This search covers 12 crystals of space group P4/mmm. The target longitudinal speed of sound is 6.556 km/s, within 0.090 km/s. Candidates are calculated one after the other with PET-OMat-S in UPET. For every candidate, the mean atomic mass is known in advance. It is listed below.

\begin{tabular}{lr}
\hline
candidate & mean atomic mass (u) \\
\hline
SrCaTe2 & 95.7 \\
Cd2TeS & 96.1 \\
BaZrGa2O6 & 46.4 \\
LiBi & 108.0 \\
AgMo & 101.9 \\
Mn4Ga5Ni & 62.7 \\
Cu2AuSn & 110.7 \\
Fe5Ni2Pt3 & 98.2 \\
MnFeCo2Ni2Pt2 & 92.0 \\
CdSnSeO2 & 68.4 \\
SrCaS2 & 48.0 \\
Mn6PtIrN2 & 74.5 \\
\hline
\end{tabular}

Guide for the search: in earlier results for crystals of space group P4/mmm, the longitudinal speed of sound is mostly lower where the mean atomic mass is higher.

Start with CdSnSeO2. The run gives 4.678 km/s. Below the target. Next candidate: BaZrGa2O6, with a lower mean atomic mass of 46.4 u. Result: 6.567 km/s. It meets the target of 6.556 km/s within the tolerance. The search stops after two runs.